Selecting one of the crystals of space group P3m1 by its density

One at a time, candidates from 12 crystals of space group P3m1 are calculated with rev-vdW-DF2 in VASP, until one shows a density of 4.466 g/cm³ within 0.100 g/cm³.

For each candidate, the mean atomic mass is already known:

| candidate | mean atomic mass (u) |
|---|---|
| Al4In2SbN5 | 44.1 |
| PN2Cl | 23.6 |
| In3B3PN5 | 39.8 |
| NbWSeS3 | 75.3 |
| Ga4B2P3N3 | 36.3 |
| NbWSe3S | 91.0 |
| Mo4Te5Se3 | 104.9 |
| Si2SnPbC2 | 67.7 |
| Ti2TeSeS2 | 61.1 |
| MgGeN2 | 31.2 |
| NbMo3Te5Se3 | 104.6 |
| W2TeSe2S | 114.2 |

The choice is guided by a trend seen in earlier results for crystals of space group P3m1: those with a higher mean atomic mass mostly show a higher density.

The search starts with NbWSeS3, whose density comes out as 6.507 g/cm³.

Since the value is too high, the search turns to a lower mean atomic mass, choosing Ga4B2P3N3 (36.3 u). It gives 4.469 g/cm³.

This crystal is the one that was looked for, so the search ends after two runs.